For MoP (WC type), we look for the biaxial strain in the (0001) plane at which the volume per atom comes to 14.763 Å³, allowing a deviation of 0.040 Å³. Each run uses PBEsol in CP2K. Calculations are available only at the following settings: 0, +1.2, +2.4 and +3.6 %.

We begin at +3.6 % and obtain 15.008 Å³. So far the result is too high. We know that stretching a crystal usually gives it more volume. Following that, the next run uses +2.4 % and yields 14.769 Å³. Here the result meets the target within the tolerance, and the search is complete after two runs.